This memo reports a search for the biaxial strain in the (11-20) plane at which BaMoS3 (P6_3/mmc) has a density of 4.821 g/cm³, to within 0.007 g/cm³. All runs use SevenNet-l3i5 in SevenNet. Runs are available only at -1.6, -0.8, 0, +0.8 and +1.6 %.

Starting at −1.6 % yields 4.843 g/cm³. At this stage the value is too high. Given that stretching a crystal usually lowers its density, −0.8 % is the setting to try. It returns 4.808 g/cm³. No available setting meets the target. Neighbours −1.6 % and −0.8 % bracket 4.821 g/cm³, yet both miss the tolerance. Closest: −0.8 %, at 4.808 g/cm³. Linear interpolation puts the target at about −1.10 %.